The aim is to identify, among 9 crystals that contain barium, one whose elastic constant C12 equals 142 GPa within 6 GPa. Each candidate is calculated separately in SevenNet 0.13.0 using SevenNet-0.

The following table lists the mean nearest-neighbour distance of the candidates, taken from previous calculations.

| candidate | structure | mean nearest-neighbour distance (Å) |
|---|---|---|
| Ba3InO | Pm-3m | 3.00 |
| BaHfFe2Si2 | P4mm | 2.54 |
| BaTiAl2O6 | P4/mmm | 2.00 |
| BaSr2Nb3O9 | P-3m1 | 2.22 |
| BaPbH6 | R-3m | 2.01 |
| BaHfAl2O6 | P4/mmm | 2.01 |
| BaNb2PbO6 | P4/mmm | 2.23 |
| BaZrAl2O6 | P4/mmm | 2.02 |
| Ba2ZrTaO6 | P4/mmm | 2.25 |

Previous results for crystals that contain barium suggest that the elastic constant C12 is mostly lower when the mean nearest-neighbour distance is larger, and the candidates are chosen accordingly.

Calculated first, BaTiAl2O6 gives an elastic constant C12 of 203 GPa. Too high, so BaNb2PbO6 is tried next, with a larger mean nearest-neighbour distance of 2.23 Å. Its result is 141 GPa. The result is within the tolerance, and the search ends with this crystal.